Our task is to find a crystal. It should have an ionisation energy of 7.1 eV, within 0.3 eV. The candidates are 12 films that contain fluorine, and we calculate them one by one with PBE0@PBE in GPAW 26.7.0. Before these calculations, the structures were relaxed. The method used for that step was PBE.

Before we start, let us look at what is known. Earlier calculations provide the band gap of each candidate. The table lists them.

```
candidate,crystal structure,film,band gap (eV)
MgF2(001),Pa-3,10.0 Å,8.443
Ca2ClF3(010),–,"8 Å, Cl at the surface",5.861
YTeF(100),P4/nmm,6.1 Å,2.759
Ca2HF3(010),–,"8 Å, H at the surface",5.465
HfAlN2F(11-20),P-6m2,6.6 Å,1.929
CdF2(111),fluorite,9.5 Å,5.896
SrCa2Br2F4(110),–,"10 Å, Br at the surface",6.213
Sr2NF(11-20),R-3m,7.6 Å,2.096
CsLaNF(11-20),R3m,7.7 Å,2.202
KF(001),rock salt,8.1 Å,7.753
NaBiF4(11-20),R-3m,4.1 Å,6.680
YF3(010),Pnma,3.5 Å,9.840
```

Earlier work on films that contain fluorine gives us a hint. If the band gap is larger, the ionisation energy is mostly higher as well. We follow this hint when choosing. Let us begin with MgF2(001). Its ionisation energy is 10.5 eV. The value lies above the target. The next candidate should have a smaller band gap. Ca2HF3(010) has 5.465 eV, and it gives 6.6 eV. A linear estimate from the last two results places the target near a band gap of 5.847 eV. The closest remaining candidate is Ca2ClF3(010), at 5.861 eV, giving 8.2 eV. This search ends without finding the wanted crystal. The results so far narrow the band gap down to a range. The search rule narrows it in the same way. That range runs from 5.465 eV to 5.861 eV. No untried candidate has a band gap inside it. The closest we came was Ca2HF3(010), at 6.6 eV.